# Matching a wanted Debye temperature within crystals of three elements

The goal is a Debye temperature of 300.60 K, within 20.00 K, found among 12 crystals of three elements. The Debye temperature of each candidate is calculated in turn with PET-OMat-S in UPET 0.3.1.

From earlier calculations, we already know the volume per atom of every candidate. The table lists them.

```
candidate         volume per atom (Å³)
CdZnS2 (P-4m2)                    23.0
Al2NiCu (P4/mmm)                  12.6
Ag2AuIr (Pmm2)                    16.8
MgCdF4 (Cmmm)                     13.7
HfTi2N3 (C2/m)                    10.4
GaAlP2 (P-4m2)                    20.9
CoNiSn8 (C222)                    23.1
YScN2 (P4/mmm)                    13.2
MnFe2Ni3 (P2/m)                   11.4
La3LuS4 (Pm-3m)                   24.1
FeNiPt2 (Pmmm)                    13.2
SmBiTe (P4/nmm)                   31.3
```

Earlier results for crystals of three elements show that those with a larger volume per atom mostly have a lower Debye temperature. We use this to choose the next candidate.

We start with HfTi2N3 and get 625.47 K.

The result is too high. We move to CdZnS2, whose volume per atom is larger at 23.0 Å³, and get 278.80 K.

The value falls short, so we pick GaAlP2, with a smaller volume per atom of 20.9 Å³. Its result is 469.97 K.

The search stops here without a match. Going by the results so far and the rule behind the search, the crystal we want should have a volume per atom between 20.9 Å³ and 23.0 Å³, but none of the untried candidates falls in that range. The closest result was for CdZnS2, at 278.80 K.